We looked for the pressure at which the minimum direct gap of GaAlP2 (P3m1) comes to 1.721 eV, allowing a tolerance of 0.020 eV. Each run used PBEsol in ABINIT 10.8.3. Calculations are available only at the following settings: 0, 2, 4 and 8 GPa.

Starting from 0 GPa, the first result is 1.541 eV. The first run sat at one end of the available settings and its value came out too low. That leaves only the settings on one side, so the next run uses 4 GPa, which gives 1.712 eV. This is within the tolerance of the target, so the search stops here after two runs.